## Locating the share of Ni replaced by Co that yields a desired volume per atom for Ni3Sn2S2 (R-3m)

For Ni3Sn2S2 (R-3m), we vary the share of Ni replaced by Co until the volume per atom matches 15.78 Å³ to within 0.04 Å³, calculated with PET-OMat-S in UPET. The accessible settings are restricted to 0, 33.3, 66.7 and 100 %.

The search begins at 66.7 %, with a result of 16.01 Å³. With the result above the target and only one point available, a run at 33.3 % tests the direction. It returns 16.32 Å³.

A linear estimate from the last two points places the target near 91 %. We run the closest setting, 100 %, and obtain 15.75 Å³. This lies within the tolerance, and the search ends after three runs.